Which share of Pd replaced by Pt gives Li2Pd3SN8 (R-3m) a formation energy of 0.744 eV/atom, to within 0.008 eV/atom? This is determined by calculations with PBE in the unnamed code. Calculations are limited to 0, 33.3, 66.7 and 100 %.

A first calculation at 0 % yields 0.853 eV/atom. The value from the first run, taken at a range limit, exceeds the target. The search continues on the one open side with 66.7 %, which gives 0.745 eV/atom. This matches the target within tolerance. Two runs in total.